## MgGeN2 (R-3m): determination of the biaxial strain in the (0001) plane required for a specified maximum zone-centre phonon frequency without LO shift

The task is to find the biaxial strain in the (0001) plane at which the maximum zone-centre phonon frequency without LO shift of MgGeN2 (R-3m) reaches 676 cm⁻¹, to within 3 cm⁻¹. Calculations with MACE-MPA-0+D3(BJ) in MACE are used to answer it. Runs are limited to -2, -1, 0, +1 and +2 %, and no intermediate settings are available.

The first run, at -1 %, gives 659 cm⁻¹. The result falls short of the target, but one run cannot show the trend. A second run at -2 % gives 677 cm⁻¹. That is close enough to the target, and the search stops at this point. Interpolation between the runs suggests that 676 cm⁻¹ exactly corresponds to about -1.94 %.